At which pressure would the volume per atom of CdPtH6 (R-3) come to 8.9 Å³, within 0.1 Å³? We answered this with PBEsol runs in VASP 6.6.1. The available runs covered 0, 1.5, 3 and 6 GPa and no other settings.

A first run at 1.5 GPa gave 8.6 Å³. Because pressure lowers the volume per atom, and the value so far was too low, we moved to 0 GPa. It gave 8.9 Å³. It was within the tolerance, so the search stopped there.